# A target minimum direct gap among crystals that contain selenium

The search covers 11 crystals that contain selenium and looks for a minimum direct gap of 0.480 eV, allowing 0.040 eV. Candidates are calculated singly with r2SCAN+D3(BJ), using VASP 6.6.1.

Each candidate's mean nearest-neighbour distance has been calculated before, and the table below summarizes these results.

\begin{tabular}{lrr}
\hline
candidate & structure & mean nearest-neighbour distance (Å) \\
\hline
AuSbP2Se6 & C2 & 2.2840 \\
Mo2SeS3 & C2/m & 2.4194 \\
W2Mo2SeS7 & P3m1 & 2.4141 \\
SiSeS & P2/m & 2.3561 \\
W4Te3Se5 & Cm & 2.5766 \\
MgCd5Se3S3 & P3m1 & 2.5492 \\
WMoTe2Se2 & P3m1 & 2.5992 \\
W2SeS3 & P-6m2 & 2.4274 \\
WTeSe & Pm & 2.5924 \\
Bi5AsTe5Se4 & P3m1 & 2.9604 \\
Al8Se7S & Pm & 2.4157 \\
\hline
\end{tabular}

Since, among crystals that contain selenium, the minimum direct gap has mostly been smaller where the mean nearest-neighbour distance is larger, the workflow takes this into account when choosing the next candidate.

For AuSbP2Se6, the first crystal calculated, the minimum direct gap is 1.399 eV. This is too high, so the next candidate should have a larger mean nearest-neighbour distance. The choice is WMoTe2Se2, whose mean nearest-neighbour distance is 2.5992 Å, and it gives 1.191 eV. With the last result too high, Bi5AsTe5Se4 is chosen next for its larger mean nearest-neighbour distance of 2.9604 Å. Its calculation gives 0.266 eV. No crystal found in the search reaches 0.480 eV, and the workflow therefore closes after three runs. Following the rule used to choose candidates, and in light of the values already computed, the mean nearest-neighbour distance of the wanted crystal is expected to lie between 2.5992 Å and 2.9604 Å. None of the untried candidates does, so the search ends with Bi5AsTe5Se4's 0.266 eV as the closest result.